We searched among 9 crystals that contain gallium for one with a minimum direct gap of 2.255 eV, within 0.080 eV, calculating the minimum direct gap with SCAN in VASP 6.6.1 for one candidate at a time. The geometries underlying these results were relaxed with r2SCAN in a preceding step.

As a guide to the search, the table below lists the mean atomic mass of each candidate, which is already known.

```
candidate      structure  mean atomic mass (u)
ScGa5N6            P-4m2                    40
AlGaCu2Se2S2          C2                    56
AlGaCu2Te2Se2         C2                    80
GaInAsP              R3m                    73
AlGa2B3N6             Cm                    24
Ga2Ru               Fddd                    80
Y3GaN4              R-3m                    49
Ga3In2As4P           R3m                    77
Ga3Fe           P4_2/mnm                    66
```

Among crystals that contain gallium, earlier results indicate that a higher mean atomic mass is mostly accompanied by a smaller minimum direct gap. This relation was used to select the next candidate.

1. The first candidate, Ga3In2As4P, gives a minimum direct gap of 0.168 eV.
2. The value falls short of the target, and we therefore selected Y3GaN4, whose mean atomic mass of 49 u is lower. Its calculation gives 1.789 eV.
3. A straight line through the last two results puts the target at a mean atomic mass of about 41 u. Of those left, ScGa5N6 comes nearest (40 u), and it gives 2.232 eV.

This crystal is therefore the one sought, and the search ended after three runs.